This search looks for the volume per atom at which the pressure of P (Pm-3m) equals 50.0 GPa, with a tolerance of 3.0 GPa. The calculations are done with r2SCAN+D3(BJ) in VASP. No setting other than 11.124, 13.017, 13.583, 13.96 and 14.149 Å³ is available for a run.

The first run, at 13.583 Å³, gives 4.9 GPa. It is established that a smaller volume means a higher pressure. With the value so far too low, the search continues at 13.017 Å³. The result is 12.0 GPa. The value moved toward the target without reaching it, so the search continues to 11.124 Å³. There the result is 51.0 GPa. The target was 50.0 GPa. This result is within the tolerance, so no further run is needed.